This experiment determines, with PBEsol in Quantum ESPRESSO, the biaxial strain in the (001) plane at which Be2C (antifluorite) has a phonon-limited electron mobility at 300 K within 20.00 cm²/(V s) of 2194.24 cm²/(V s). Mobilities combine HSE06 bands (VASP) with GGA electron–phonon couplings (Quantum ESPRESSO). Only the settings -1.6, -0.8, 0, +0.8 and +1.6 % are available for the calculations.

An initial run at +0.8 % returns 2143.04 cm²/(V s).

The result lies below the target. A single run cannot indicate the direction of change, so a second is made at 0 %, returning 2235.51 cm²/(V s).

The search ends without a match. Settings 0 % and +0.8 % are adjacent, and their results bracket the target of 2194.24 cm²/(V s), yet both fall outside the tolerance. The closest is 0 %, giving 2235.51 cm²/(V s). Linear interpolation between them places the target at about +0.36 %.